## Density of states near the Fermi level of W (bcc) and the thickness of a film with (111) faces required for a given value

The task is to find the thickness of a film with (111) faces at which W (bcc) has a density of states near the Fermi level of 1.48 states/eV per atom, to within 0.05 states/eV per atom. The answer is sought through r2SCAN+rVV10 calculations in VASP. Structural relaxation had been carried out earlier with PBEsol. Only the settings 3.6, 10, 16.4 and 22.8 Å may be used for the runs.

The initial run is made at 16.4 Å and gives 0.45 states/eV per atom. This is too low, and a single run cannot show which way to move, so a second run is made at 22.8 Å. It gives 0.40 states/eV per atom.

The previous step led away from the target. Reversing direction, a run at 3.6 Å yields 1.49 states/eV per atom. The search concludes at 3.6 Å, where the value of 1.49 states/eV per atom satisfies the target of 1.48 states/eV per atom, after three runs.

The following table gives every run, in the sequence in which it was performed.

```
thickness (Å)  DOS within 0.2 eV of the Fermi level (states/eV per atom)
16.4                                                                0.45
22.8                                                                0.40
3.6                                                                 1.49
```